Among 10 crystals of four elements, one with a longitudinal speed of sound of 3.9 km/s within 0.1 km/s is searched for. Each candidate is calculated in turn with Stillinger-Weber using LAMMPS.

Values of mean nearest-neighbour distance already calculated for the candidates are collected in the following table.

```
candidate    structure  mean nearest-neighbour distance (Å)
Zn3Cd2TeS4         R3m                                2.432
Zn3CdSeS3         P3m1                                2.387
Cd12Te2SeS9       P31m                                2.548
Zn2Cd3HgTe6         Cm                                2.708
ZnHg2TeS2         Imm2                                2.474
ZnHgTeS          P-4m2                                2.515
Cd2Hg2Te3S          Pm                                2.669
Zn2Cd3Se2S3        R3m                                2.445
Zn3Cd2SeS4          Cm                                2.403
Cd4Te2SeS           Cm                                2.643
```

For crystals of four elements, earlier calculations indicate that the longitudinal speed of sound is mostly lower where the mean nearest-neighbour distance is larger. Candidates are selected with this in mind.

First, Zn2Cd3HgTe6 is calculated. Its longitudinal speed of sound is 3.4 km/s.

Too low. A smaller mean nearest-neighbour distance is chosen next, that of Cd2Hg2Te3S (2.669 Å), which yields 3.2 km/s.

The value for Cd2Hg2Te3S departs from the target despite the rule of thumb, indicating that the mean nearest-neighbour distance is not decisive by itself. The search proceeds. Since the value is too low, ZnHgTeS is calculated next for its smaller mean nearest-neighbour distance of 2.515 Å. The result is 3.8 km/s.

The search among the crystals ends here, since this one fulfils the condition.